Which of 9 crystals that contain caesium has an effective electron mass of 0.437 mₑ, within 0.009 mₑ? We calculate the effective electron mass one candidate at a time with PBE+D3(BJ) in VASP.

From earlier calculations we already know the band gap of each candidate:

```
candidate,band gap (eV)
CsPbCl3 (cubic perovskite),2.1
CsMgF3 (cubic perovskite),6.9
CsMgBr3 (P6_3/mmc),4.2
CsPbI2Cl (P4/mmm),1.4
CsRbCd2Br6 (Fm-3m),0.8
CsPbBr2Cl (P4/mmm),1.5
CsPbI3 (cubic perovskite),1.3
Cs2Na2Br2O (I4/mmm),1.0
CsPbICl2 (P4/mmm),1.5
```

Among crystals that contain caesium, a larger band gap has mostly gone with a larger effective electron mass in earlier results, which helps us decide what to try.

We start with CsPbICl2, whose effective electron mass comes out as 0.178 mₑ. We need to go up, so we try a larger band gap: CsMgF3 at 6.9 eV, which gives 0.440 mₑ. This is close enough, so the search ends with this crystal after two runs.